The task is to find which of 10 crystals that contain niobium has a density of states near the Fermi level of 0.25 states/eV per atom, within 0.02 states/eV per atom. The density of states near the Fermi level is calculated for one candidate at a time with PBEsol in VASP 6.6.1.

Values of mean nearest-neighbour distance for each candidate, from earlier calculations, are listed below.

| candidate | structure | mean nearest-neighbour distance (Å) |
|---|---|---|
| NbW | Cmm2 | 2.75 |
| TiNbAlC | R3m | 2.31 |
| NbAu3 | P4/mmm | 2.86 |
| TiNbO4 | R-3m | 2.10 |
| LiLaTiNbO6 | F-43m | 2.11 |
| NbW2Si6 | C222 | 2.54 |
| Li2NbAuO4 | P-6m2 | 2.00 |
| NbAlSiC | R3m | 2.24 |
| ScNbNi2 | Pm | 2.59 |
| TiNb2C3 | Immm | 2.18 |

Among crystals that contain niobium, a larger mean nearest-neighbour distance has mostly been found together with a higher density of states near the Fermi level in earlier results. This trend is used to select candidates.

For TiNbO4, the first candidate, the calculated density of states near the Fermi level is 0.63 states/eV per atom. Since the value is above the target, Li2NbAuO4 is chosen next for its smaller mean nearest-neighbour distance of 2.00 Å. It yields 0.24 states/eV per atom. This crystal is the one sought, and the search ends.